## Searching films that contain aluminium for a chosen electron affinity

Here we look for a crystal with an electron affinity of 4.3 eV, within 0.1 eV, among 12 films that contain aluminium. One candidate at a time is calculated with r2SCAN using GPAW.

Before we start, let's look at the band gap of each candidate, as found in earlier calculations.

```
candidate        crystal structure    film  band gap (eV)
AlGa4Sb5(100)                 Imm2   6.6 Å            0.3
Al2InPN2(11-20)               P3m1   6.9 Å            0.8
InAlN2(010)                     Cm   8.3 Å            1.4
AlIn2As3(100)                I-4m2  10.5 Å            1.1
GaAlAs2(11-20)                 R3m   8.0 Å            1.4
Al2CO(11-20)                 P-6m2   6.9 Å            2.7
Al2Se3(010)                     Cc   6.7 Å            2.6
AlB2N3(010)                     Cc  12.1 Å            3.0
Al2BAsP2(100)                 Imm2   5.5 Å            0.5
AlGa2As3(010)                 Imm2  12.1 Å            1.3
AlGaSbAs(11-20)               P3m1   8.4 Å            1.4
AlAgO2(010)                 Pna2_1   3.4 Å            1.9
```

For films that contain aluminium, earlier results show a common pattern: when the band gap is larger, the electron affinity is mostly smaller. Let's use that to pick candidates.

We begin with AlB2N3(010). Its calculated electron affinity is 2.4 eV. That falls short, so the next candidate is AlIn2As3(100), with a smaller band gap of 1.1 eV. Its result is 4.1 eV. Next, we draw a straight line through the last two results. It meets the target near a band gap of 0.9 eV, so we take Al2InPN2(11-20), the closest remaining candidate at 0.8 eV, and get 4.3 eV. This is the crystal we were looking for, so the search is finished.